To identify a crystal with an ionisation energy of 6.986 eV (tolerance 0.100 eV) among 10 films with (100) faces, candidates were calculated sequentially with PW91 in VASP 6.6.1. The crystal structures had been relaxed with PBE before these calculations. Values of band gap for each candidate, from earlier calculations, are listed below.

| candidate | crystal structure | film | band gap (eV) |
|---|---|---|---|
| Pb3SeS2(100) | C2/m | 12.9 Å | 1.006 |
| Cs2Se3(100) | Cmc2_1 | 12.2 Å | 0.902 |
| In3Cu5O4(100) | P2 | 4.5 Å | 0.455 |
| ScSnSe2I(100) | I-4m2 | 9.0 Å | 1.393 |
| MgSiN2(100) | Pna2_1 | 13.3 Å | 2.182 |
| Ga2O3(100) | C2/m | 18.2 Å | 1.992 |
| Si3GeC2(100) | C2 | 10.2 Å | 0.213 |
| LaTi2TaO8(100) | I-4m2 | 3.5 Å | 2.795 |
| CdSO4(100) | Pmn2_1 | 9.9 Å | 2.767 |
| Pb5Te2Se3(100) | C2/m | 19.4 Å | 0.547 |

Earlier results for films with (100) faces show that those with a larger band gap mostly have a higher ionisation energy. This guides the choice of candidates.

The first candidate is Cs2Se3(100). Its ionisation energy comes out as 4.466 eV. Below target. Next is LaTi2TaO8(100), with a larger band gap (2.795 eV). Result: 6.947 eV. The crystal therefore matches the target, and no further candidates are needed.